Finding the pressure that gives CoPd3 (P4/mmm) a chosen Fermi velocity

The question is which pressure brings the Fermi velocity of CoPd3 (P4/mmm) to 3.788 ×10⁵ m/s, within 0.030 ×10⁵ m/s. Runs with LDA in SIESTA are used to find it. The crystal structures had been relaxed with PBEsol before these calculations. The search is restricted to 0, 4, 8 and 16 GPa, since runs are possible at these settings alone.

At 8 GPa, the result is 3.723 ×10⁵ m/s. The result lies below the target. To find the direction, a second run follows at 4 GPa, giving 2.021 ×10⁵ m/s. The change led away from the target. Reversing direction, the next run is at 16 GPa. It gives 3.794 ×10⁵ m/s. The target was 3.788 ×10⁵ m/s, and this result lies within the tolerance. The search therefore ends.